Searching over the pressure for a chosen density of TiC (rock salt)

To find the pressure at which the density of TiC (rock salt) comes to 5.36 g/cm³ (within 0.01 g/cm³), I ran LDA calculations in CP2K. Runs were only possible at 0, 4, 8 and 12 GPa, so the answer is limited to those points.

At 0 GPa, the first calculation comes out at 5.16 g/cm³. Here the physics helps: pressure raises the density. With the current value too low, the search moves to 8 GPa, giving 5.29 g/cm³. Drawing a straight line through the last two points puts the target near 12.3 GPa. At 12 GPa, the closest setting available, the result is 5.36 g/cm³. With that, the target is met within tolerance and no further runs are needed.